**Search over biaxial strain in the (001) plane for a target volume per atom of Si2GeO6 (C222)**

Task: find the biaxial strain in the (001) plane at which Si2GeO6 (C222) has a volume per atom of 14.47 Å³ ± 0.02 Å³, using PBEsol in VASP 6.6.1. Only -1.6, -0.8, 0, +0.8 and +1.6 % are available as settings for the runs.

At −0.8 %, the first result is 14.57 Å³. The current result is too high. Because stretching a crystal usually gives it more volume, the step goes to −1.6 %. It gives 14.47 Å³. That meets the target 14.47 Å³ within the tolerance. Search complete after two runs.